Using PBEsol in VASP, we searched for the thickness of a film with (110) faces at which the band gap of CdTe (zinc blende) came to 1.276 eV, within 0.030 eV. Because runs were possible at 4.6, 6.9, 9.1 and 11.4 Å only, the search was restricted to this set of settings.

At 9.1 Å, the first calculation gave 1.428 eV. The value was above the target. Since one run could not show the direction, a second run was made at 4.6 Å, which gave 1.976 eV.

Going the other way, the next run was made at 11.4 Å. It gave 1.289 eV. The result was within the tolerance, and the search ended here after three runs.